Which thickness of a film with (001) faces gives Mo (bcc) a density of states near the Fermi level of 1.370 states/eV per atom, within 0.020 states/eV per atom? Runs with PBEsol in GPAW 26.7.0 settle it. Runs are possible only at the following settings: 6.3, 7.8, 9.4 and 11 Å.

Starting at 6.3 Å gives 1.444 states/eV per atom.

Starting at the extreme setting left a value that is too high. Every remaining setting lies on one side. The next run uses 9.4 Å and gives 1.050 states/eV per atom.

The target lies between the results at 6.3 Å and 9.4 Å. The next run, at 7.8 Å between them, gives 1.382 states/eV per atom.

This meets the target of 1.370 states/eV per atom within the tolerance, and the search ends after three runs.